Candidates: 12 crystals that contain bismuth. Wanted: a density of states near the Fermi level of 0.504 states/eV per atom, allowing 0.020 states/eV per atom. Each is calculated in turn with LDA in SIESTA.

From previous calculations, the mean nearest-neighbour distance of each candidate is as follows.

```
candidate  structure  mean nearest-neighbour distance (Å)
MoBiN3          P4mm                                1.984
Al2BiSb         P4mm                                2.788
In2AuBi2        I4mm                                3.114
PtBi       NiAs type                                2.792
Be2BiBr         P3m1                                2.400
Mg2CdBi2       P-3m1                                2.964
SnBi2P2I2        R3m                                2.925
Sn5Bi3           R3m                                3.086
In2BiF        P4/nmm                                2.761
TiBiO3           R3m                                2.096
SrFePbBi      I4/mmm                                2.937
TlBi            R-3m                                3.437
```

Guide for the search: among crystals that contain bismuth, the mean nearest-neighbour distance and the density of states near the Fermi level have mostly risen together in earlier results, a larger mean nearest-neighbour distance going with a higher density of states near the Fermi level.

Began with TlBi and got 0.573 states/eV per atom.

That is above the target. Moved to a smaller mean nearest-neighbour distance with In2AuBi2, at 3.114 Å. Result: 0.514 states/eV per atom.

This is the crystal sought (target 0.504 states/eV per atom). Search stopped after two runs.